Finding the thickness of a film with (100) faces that gives NbPO5 (P4/nmm) the wanted mean nearest-neighbour distance

At which thickness of a film with (100) faces does the mean nearest-neighbour distance of NbPO5 (P4/nmm) reach 1.6132 Å, within 0.0003 Å? I answer this question with SevenNet-0+D3(BJ) calculations in SevenNet. The settings at which I am able to carry out runs are 6.5, 9.7, 12.9 and 16.1 Å.

At 16.1 Å the calculation gives 1.6125 Å.

Since I began at an extreme setting and the value was too low, every remaining candidate lies on one side of it. I therefore move to 12.9 Å and obtain 1.6134 Å. This is within the tolerance, so the search ends here.